This search covers 10 crystals that contain silicon. It looks for a minimum direct gap of 2.4 eV, within 0.1 eV. Each run is an RPBE calculation in GPAW 26.7.0 for a single candidate. Each crystal structure was first relaxed with PBE. The present values were calculated afterwards.

The following table gives each candidate with its mean atomic mass, known beforehand.

| candidate | mean atomic mass (u) |
|---|---|
| SnSiO4 (P-42_1m) | 35.1 |
| ZrSiC2 (P6_3mc) | 35.8 |
| TiSiC2 (P6_3mc) | 25.0 |
| TiSi2O6 (C222) | 22.2 |
| ZnSiN2 (Pna2_1) | 30.4 |
| SiSnC2 (P6_3mc) | 42.7 |
| HfSiC2 (P6_3mc) | 57.6 |
| Si4Ge5Sn (Imm2) | 59.4 |
| SiSn (P-6m2) | 73.4 |
| Si3Ge3N8 (R3) | 29.6 |

Among crystals that contain silicon, a higher mean atomic mass mostly goes with a smaller minimum direct gap. Earlier results show this. The search uses it as a guide.

First, ZnSiN2 is tried. Its minimum direct gap is 3.5 eV. The last result is too high. A crystal with a higher mean atomic mass is next. This is SiSnC2, with a mean atomic mass of 42.7 u. It gives 2.4 eV. The condition is fulfilled by this crystal. No further candidates are examined.